## Matching a given minimum direct gap among crystals of space group P4/mmm

The minimum direct gap of 9 crystals of space group P4/mmm is calculated one candidate at a time, with LDA in Elk, until one comes within 0.2 eV of 3.7 eV. These calculations used structures relaxed in advance with r2SCAN. The table below lists each candidate together with its mean atomic mass, which is already known.

| candidate | mean atomic mass (u) |
|---|---|
| Sr2ScNbO6 | 40.91 |
| BaSrHf2O6 | 67.79 |
| ScNbPb2O6 | 64.83 |
| Li2ClF | 17.08 |
| Na2ClF | 25.11 |
| Pb2SeS | 131.36 |
| TaPbNO2 | 86.83 |
| CaF2 | 26.02 |
| ScAlN2 | 24.99 |

Among crystals of space group P4/mmm, earlier calculations indicate that those with a higher mean atomic mass generally have a smaller minimum direct gap, and the selection was made on this basis.

For the first candidate, Pb2SeS, the minimum direct gap comes out as 0.2 eV. Since the result is too low, BaSrHf2O6 is chosen next for its lower mean atomic mass of 67.79 u. Its calculated value is 3.7 eV. This crystal is therefore the one sought.